To find the strain along [010] under uniaxial stress at which the volume per atom of CdSnSbBr (Pmmn) comes to 27.496 Å³ within 0.010 Å³, we ran PBEsol calculations in SIESTA. Calculations could be set up at -1.5, -0.75, 0, +0.75 and +1.5 % and at no other settings.

Starting at 0 %, we obtained 27.599 Å³. Because stretching a crystal usually gives it more volume and the last result was too high, the next setting followed directly: -1.5 %. Its run gave 27.494 Å³. That result met the target of 27.496 Å³, and no further runs were made. An interpolation between the runs gave about -1.471 % as the setting for exactly 27.496 Å³.